The question for B2AsP (P-4m2) is at which share of B replaced by Al its mean nearest-neighbour distance reaches 2.39 Å, within 0.02 Å. We answer it with HSE06 calculations in the unnamed code. It is worth keeping in mind that the runs are limited to a fixed set of settings, namely 0, 25, 75 and 100 %.

At 75 %, the starting point, the result is 2.18 Å. We are below the target, and with only one run the way forward is not clear. At 100 % the value is 2.40 Å.

With this value inside the tolerance, the search is complete after two runs. An interpolation between the runs suggests that the value would be exactly 2.39 Å at about 98.9 %.